The goal here is to find the pressure at which Zn4SeS3 (P3m1) has a band gap of 2.97 eV, within 0.01 eV. We answer this with HSE06@PBE, using GPAW. Note the two steps: the structures were relaxed with PBEsol, and the properties were calculated afterwards with a different method. Keep in mind that the settings are fixed in advance. Only 0, 1.5, 3 and 4.5 GPa can be used.

At 0 GPa, the first run gives a value of 2.73 eV. The first run was made at an extreme setting, and the result was below the target. This leaves settings on one side only. We therefore try 3 GPa next and obtain 2.90 eV. Following a straight line through the last two points, the target should lie near 4.2 GPa. So the next run is at 4.5 GPa, the closest setting, and gives 2.98 eV. With this result close enough to 2.97 eV, the search ends after three runs.